# Band gap of CsClO4 (F-43m) as a function of biaxial strain in the (111) plane

For CsClO4 (F-43m), we look for the biaxial strain in the (111) plane that brings the band gap to 5.270 eV, to within 0.005 eV, using PBE calculations in VASP 6.6.1. For this, the options are 0, +1.2, +2.4 and +3.6 %, with nothing outside that list.

First up is +1.2 %, giving 5.303 eV.

Since the result is above the target and one run cannot show the way, the next run is at 0 %. It comes out at 5.334 eV.

By a linear estimate from the last two points, the target sits at about +2.5 %. The run at +2.4 %, the closest available, gives 5.269 eV.

That falls within tolerance, which finishes the search in three runs.